### A target electron affinity among sheets that contain molybdenum

The search covers 11 sheets that contain molybdenum. For each candidate, GPAW calculates the electron affinity with LDA. The target is 4.33 eV, with a tolerance of 0.04 eV.

For each candidate, the mean nearest-neighbour distance is already known from earlier calculations. The table shows these values.

| candidate | form | mean nearest-neighbour distance (Å) |
|---|---|---|
| Cu2MoS4 | single layer | 2.23 |
| MoTeSe | 2 layers | 2.57 |
| W3MoSe2S6 | single layer | 2.40 |
| WMo3Te8 | single layer | 2.68 |
| CdMoTeO6 | single layer | 1.84 |
| Mo2SeS3 | single layer | 2.39 |
| MoSe2 | 4 layers | 2.50 |
| MoS2 | 3 layers | 2.38 |
| HfNb2MoSe4S4 | single layer | 2.47 |
| WMo3Se2S6 | single layer | 2.39 |
| MoTe2 | parallel, Te over Te | 2.68 |

Earlier results cover sheets that contain molybdenum. They show that a larger mean nearest-neighbour distance mostly comes with a smaller electron affinity. The workflow uses this to pick candidates.

HfNb2MoSe4S4 is calculated first. It gives 5.87 eV. The value exceeds the target. A crystal with a larger mean nearest-neighbour distance is chosen next: WMo3Te8, at 2.68 Å. It gives 3.89 eV. The result lies below the target. The search moves to a smaller mean nearest-neighbour distance. The next candidate is MoSe2, with 2.50 Å. It yields 4.36 eV. Its result matches the target of 4.33 eV within the tolerance. This crystal is the one sought.